## Computational screening of crystals of three elements by mean nearest-neighbour distance

We seek, among 12 crystals of three elements, a crystal whose mean nearest-neighbour distance equals 2.7567 Å to within 0.0300 Å. Each candidate is computed in turn with r2SCAN+D4 in the unnamed code.

The table below lists the known mean atomic mass of every candidate.

```
candidate         structure  mean atomic mass (u)
Al4Se3S                P3m1                 47.11
CsTe2O6               Fd-3m                 53.79
LaAlO3                 R-3c                 42.78
RbCdF3     cubic perovskite                 50.97
ZnCdTe2              Pmc2_1                108.25
Al4SbAs3                 Cm                 56.81
GaCuO2                 R-3m                 41.32
Mg5CdSe6               P3m1                 58.98
Bi4Se5S                  Pm                126.28
Zn5CdSe6               P3m1                 76.09
LaClO                P4/nmm                 63.45
CaMg2N2               P-3m1                 23.34
```

Within crystals of three elements, previous results link a higher mean atomic mass mostly to a larger mean nearest-neighbour distance. The next candidate is chosen with this in mind.

For CaMg2N2, the first candidate, the calculated mean nearest-neighbour distance is 2.2061 Å.

Next is Zn5CdSe6, whose mean atomic mass of 76.09 u is higher. Its result is 2.4588 Å.

A higher mean atomic mass is needed, and ZnCdTe2 (108.25 u) is calculated next, returning 2.6853 Å.

Next comes Bi4Se5S, whose mean atomic mass of 126.28 u is closest to the linear estimate of 118.39 u. Its result is 2.8541 Å.

Combining the completed calculations with the search criterion places the mean atomic mass of the sought crystal between 108.25 u and 126.28 u. None of the untested candidates lies within this window. Among the crystals computed so far, ZnCdTe2 came closest, with 2.6853 Å.